The question is which biaxial strain in the (0001) plane brings the in-plane stress of Al2GaInO6 (R3) to 4.568 GPa, within 0.900 GPa. It is answered with PBE in VASP 6.6.1. The data set covers -2, -1, +1 and +2 % and no other settings.

Run 1 is at +2 %. The result is 8.592 GPa. The value so far is too high. Since more stretching needs more tensile stress, the next run uses -1 %. It gives -4.753 GPa. The last two runs give a linear estimate of about +1.1 %. The next run is at +1 %, the nearest available setting. It gives 4.446 GPa. This is within the tolerance. The search ends here.